In this example, the question is which of 14 single layers has an electron affinity of 5.22 eV, within 0.09 eV. We calculate the electron affinity for one candidate at a time, using LDA in the unnamed code.

The table below collects the band gap for all candidates, known from earlier calculations.

\begin{tabular}{lr}
\hline
candidate & band gap (eV) \\
\hline
BiTeCl & 1.53 \\
MnBr2 & 0.85 \\
Bi2Te2Se & 0.80 \\
WSe2 & 1.68 \\
Sn2Se3S & 0.66 \\
Y2Te2Se & 0.65 \\
Pb4I7Br & 2.37 \\
WS2 & 1.99 \\
HfS2 & 0.99 \\
GePbS2 & 1.29 \\
WO2 & 1.41 \\
BN & 4.61 \\
WTe2 & 1.24 \\
SnS2 & 1.46 \\
\hline
\end{tabular}

Earlier results for single layers show that those with a larger band gap mostly have a smaller electron affinity. We can use this to guide the choice.

The first candidate is Sn2Se3S, and its electron affinity comes out as 5.56 eV. That is too high, so next is a crystal with a larger band gap: HfS2, at 0.99 eV. It gives 5.40 eV. From the last two results, a linear estimate points to a band gap of roughly 1.36 eV. We try WO2, whose band gap of 1.41 eV is nearest, and obtain 5.15 eV. Here we have found the crystal we wanted, after three runs.